The task is to find which of 8 films that contain tellurium has an electron affinity of 3.45 eV, within 0.06 eV. The electron affinity is calculated for one candidate at a time with r2SCAN+D4 in VASP. A prior relaxation with PBEsol provided the crystal structures for these calculations.

Values of the band gap, known from earlier calculations, are available for every candidate:

| candidate | crystal structure | film | band gap (eV) |
|---|---|---|---|
| HgTe(10-10) | wurtzite | 8.0 Å | 0.9 |
| MgZnTe2(11-20) | R3m | 8.8 Å | 2.7 |
| CdTe(11-20) | wurtzite | 9.2 Å | 2.2 |
| TeO2(101) | P4_32_12 | 8.1 Å | 2.7 |
| LiTeH(110) | Pmc2_1 | 7.4 Å | 3.1 |
| Ag2Te(010) | P2_1/c | 6.6 Å | 0.7 |
| SrTe(110) | rock salt | 18.7 Å | 1.8 |
| BiSb3Te4Se2(010) | Cm | 4.2 Å | 1.5 |

In films that contain tellurium, the electron affinity is mostly smaller when the band gap is larger, as earlier results show. The search uses this trend to pick candidates.

First calculated is Ag2Te(010). Its electron affinity comes out as 4.32 eV. The result lies above the target. Next is SrTe(110), whose band gap of 1.8 eV is larger, and the calculation gives 2.54 eV. Since the value is below the target, a crystal with a smaller band gap is chosen next. This is HgTe(10-10), at 0.9 eV, and it gives 4.11 eV. From the last two results, a linear estimate puts the target at about 1.3 eV in band gap. Among those left, BiSb3Te4Se2(010) is nearest at 1.5 eV, and its result is 3.45 eV. The value meets the target 3.45 eV within the tolerance, so this crystal is the result of the search.